Determination of the biaxial strain in the (001) plane at which MgSiGeSnN4 (Cm) attains a specified minimum direct gap

For MgSiGeSnN4 (Cm), the biaxial strain in the (001) plane is to be found at which the minimum direct gap equals 1.955 eV within 0.010 eV. Runs are made with r2SCAN in VASP 6.6.1. Only the settings -1, 0, +1 and +2 % can be used for runs.

The first run, at 0 %, gives 2.071 eV. The value is above the target, and the direction of change is not yet known, so +2 % is tried next. It gives 2.191 eV. The last step went in the wrong direction, so -1 %, on the other side, is tried next. It gives 1.959 eV. Agreement with the target within the tolerance is reached, and the search is closed, three runs having been made.